## Searching crystals that contain bismuth for a given band gap

The candidates are 11 crystals that contain bismuth. The goal is a band gap of 3.34 eV, within 0.10 eV. Each candidate is calculated separately with SCAN in VASP. The mean atomic mass of every candidate is already known and is listed below.

<table>
<tr><th>candidate</th><th>mean atomic mass (u)</th></tr>
<tr><td>La2AlBiO6 (P-6m2)</td><td>60.98</td></tr>
<tr><td>ScAlBi2O6 (R3)</td><td>58.59</td></tr>
<tr><td>NiBi (NiAs type)</td><td>133.84</td></tr>
<tr><td>Ba2TaBiO6 (C2/m)</td><td>76.06</td></tr>
<tr><td>Sr6BiSbN2 (Fm-3m)</td><td>88.45</td></tr>
<tr><td>ScAl2BiO6 (R3)</td><td>40.39</td></tr>
<tr><td>InBi (R-3m)</td><td>161.90</td></tr>
<tr><td>Zn2PbBiP (P4mm)</td><td>115.58</td></tr>
<tr><td>SrPd2BiP (I4mm)</td><td>108.08</td></tr>
<tr><td>SiPbBi2 (R3m)</td><td>163.31</td></tr>
<tr><td>RbBiS2 (R-3m)</td><td>89.64</td></tr>
</table>

The choice of candidates is guided by earlier results for crystals that contain bismuth. In these, the band gap is mostly smaller when the mean atomic mass is higher.

The first calculation is for SrPd2BiP. The band gap is 0.00 eV. The value is too low. ScAl2BiO6 is calculated next, because its mean atomic mass of 40.39 u is lower. The result is 3.34 eV. This crystal is the one that was looked for. The search ends here.